At what share of Ba replaced by Sr does the lattice parameter a of Ba2TaInO6 (P4/mmm) reach 4.111 Å, within 0.003 Å? Calculations with PBE in VASP answer this question. Calculations can be run only at the settings 0, 25, 50, 75 and 100 %.

The search starts at 25 %, where the value is 4.156 Å. This is too high. One run does not show which way to go, so a second run follows at 0 %. It gives 4.170 Å. The direction was wrong, so the search reverses. The run at 50 % gives 4.142 Å. The value moved toward the target without reaching it. We therefore go on to 75 %, which yields 4.127 Å. The direction was right, but the step was too short. At 100 %, further along, the value is 4.112 Å. This lies within the tolerance. The search ends here.